The search for a given minimum direct gap among crystals that contain sulfur

Calculations with revPBE+D3 in SIESTA are used to find, among 10 crystals that contain sulfur, a crystal with a minimum direct gap of 0.240 eV, within 0.050 eV. The candidates are treated one at a time. The following table lists the mean nearest-neighbour distance of the candidates, taken from earlier calculations.

| candidate | structure | mean nearest-neighbour distance (Å) |
|---|---|---|
| Zn3CdS4 | Pm | 2.36 |
| Zn6Te2SeS3 | P31m | 2.38 |
| Cd3SeS2 | Imm2 | 2.55 |
| ZnCd2Hg2S5 | Imm2 | 2.49 |
| BiSbTe2S | R3m | 2.97 |
| Mg6ZnCdS8 | Cmmm | 2.60 |
| BiSb3S6 | R3m | 2.76 |
| CdS | zinc blende | 2.52 |
| Zn3TeSeS | P3m1 | 2.42 |
| Sb2S3 | R-3m | 2.75 |

For crystals that contain sulfur, previous results suggest that the mean nearest-neighbour distance and the minimum direct gap tend to move in opposite directions: those with a larger mean nearest-neighbour distance mostly have a smaller minimum direct gap. This serves as a guide in the present search.

1. The calculation for ZnCd2Hg2S5, taken first, gives 0.808 eV.
2. This value is too high, so a crystal with a larger mean nearest-neighbour distance is considered next: Sb2S3, whose mean nearest-neighbour distance is 2.75 Å. It gives 0.253 eV.

As this value is within the tolerance of the target, the search is concluded, and this crystal is the one sought.